Adjusting share of In replaced by Al to reach a given lattice parameter a in InAs (wurtzite)

Goal: a lattice parameter a of 4.19 Å for InAs (wurtzite), within 0.01 Å, set by share of In replaced by Al. All runs are PBEsol calculations in VASP 6.6.1. Runs are possible only at 0, 33.3, 66.7, 83.3 and 100 %.

The first run, at 66.7 %, gives 4.10 Å.

The first value was too low. A run at 33.3 %, made to find the direction, gives 4.19 Å.

The result lies within the tolerance, and no further runs are needed.